### Finding the biaxial strain in the (001) plane that gives CdSe (zinc blende) the strain normal to the plane we want

To find the biaxial strain in the (001) plane at which the strain normal to the plane of CdSe (zinc blende) comes to 1.04 % (within 0.10 %), I did a series of PBEsol calculations with VASP. Only -1, -0.5, +0.5 and +1 % are available as settings for these runs.

The first run, at +1 %, gave −1.47 %. With the current value too low, and given that a crystal that is stretched in a plane usually gets thinner across it, the sensible next step was +0.5 %. It produced −0.74 %. A linear estimate from the last two runs gives about −0.72 %. Running at −0.5 %, the nearest setting available, gave 0.72 %. Since the last step moved toward the target without reaching it, I continued to −1 % and got 1.45 %. Neither of the adjacent settings −1 % and −0.5 % gets within the tolerance, although 1.04 % lies between what they give. The best of them is −0.5 %, with 0.72 %. By linear interpolation the target would be reached at about −0.72 %, which is not one of the available settings.